# Tuning the density of CrSi2 (P6_422) by biaxial strain in the (0001) plane

Task: find the biaxial strain in the (0001) plane at which the density of CrSi2 (P6_422) reaches 5.301 g/cm³, within 0.010 g/cm³. Calculations with PBEsol in VASP. Runs are available only at -2.25, -1.5, -0.75 and 0 %.

Initial setting 0 %, result 5.156 g/cm³. Because stretching a crystal usually lowers its density, a value that is too low calls for a step toward -1.5 %. Run at -1.5 %: 5.272 g/cm³. Right direction, not far enough. Next at -2.25 %: 5.331 g/cm³. Result: no setting qualifies. Closest is -1.5 % with 5.272 g/cm³. The target of 5.301 g/cm³ lies between the values for -2.25 % and -1.5 %, two neighbouring settings, and interpolating linearly between them places it at about -1.87 %.

For reference, the runs in the order performed:

```
strain (%)  density (g/cm³)
0                     5.156
-1.5                  5.272
-2.25                 5.331
```